## Looking through zinc vacancies in crystals that contain tellurium for a wanted defect formation energy

Which of 8 zinc vacancies in crystals that contain tellurium has a defect formation energy of 1.33 eV, within 0.03 eV? The defect formation energy is calculated with PBEsol in GPAW 26.7.0, one candidate at a time. Earlier calculations already give the maximum shift of a host atom of every candidate. Listed below.

| candidate | crystal structure | defect | max. shift of a host atom (Å) |
|---|---|---|---|
| ZnTe | P6_3mc | Zn vacancy (site 2 of 2), cell of 31 atoms | 0.26 |
| ZnCdTe2 | P-4m2 | Zn vacancy, cell of 31 atoms | 0.20 |
| Zn2HgTe2Se | P3m1 | Zn vacancy (next to 3 Se and 1 Te), cell of 23 atoms | 0.23 |
| Zn7HgTe2S6 | P3m1 | Zn vacancy (site 1 of 7), cell of 47 atoms | 0.26 |
| ZnCdTeSe | P3m1 | Zn vacancy, cell of 35 atoms | 0.26 |
| Zn2TeSe | P3m1 | Zn vacancy (next to 1 Se and 3 Te), +3% biaxial strain in the (0001) plane, cell of 35 atoms | 0.17 |
| Zn6TeSeS4 | P3m1 | Zn vacancy (site 3 of 6), cell of 35 atoms | 0.19 |
| Zn2Cd2TeSe3 | P3m1 | Zn vacancy (next to 1 Se and 3 Te), cell of 31 atoms | 0.17 |

For zinc vacancies in crystals that contain tellurium, a larger maximum shift of a host atom has mostly gone with a lower defect formation energy in earlier results. This guides the choice here.

Began with the Zn vacancy in Zn6TeSeS4 and got 2.86 eV.

The value is too high, so the next pick has a larger maximum shift of a host atom. The Zn vacancy in ZnTe, with 0.26 Å, gives 1.34 eV.

This is the crystal sought (target 1.33 eV). Search stopped after two runs.